Among 9 crystals that contain tin, a crystal is sought whose minimum direct gap equals 1.04 eV, within 0.02 eV. Each candidate is calculated in turn with PBE+D3 in CP2K. The geometries come from an earlier relaxation with PBE+D3(BJ). The table below gives the mean atomic mass of each candidate, which is available in advance.

| candidate | mean atomic mass (u) |
|---|---|
| Sn4Se5S3 (Cm) | 80.49 |
| ZnSnO2 (P4mm) | 54.02 |
| SnPbAs2 (R3m) | 118.94 |
| CdSn3O4 (P4mm) | 66.57 |
| SnSe2 (CdI2 type) | 92.22 |
| Sn3Se5S (P3m1) | 87.01 |
| ZnSn2O3 (P2_1/m) | 58.47 |
| Sn4Se7S (Pm) | 88.31 |
| Sn4SeS7 (Cm) | 64.85 |

Guided by earlier results for crystals that contain tin, in which a higher mean atomic mass mostly came with a smaller minimum direct gap, the search picks its candidates accordingly.

The first candidate is ZnSn2O3, with a calculated minimum direct gap of 0.87 eV. The value is below the target. Moving to a lower mean atomic mass, the search turns to ZnSnO2 (54.02 u), which gives 1.03 eV. With this value inside the tolerance, the search is complete after two runs.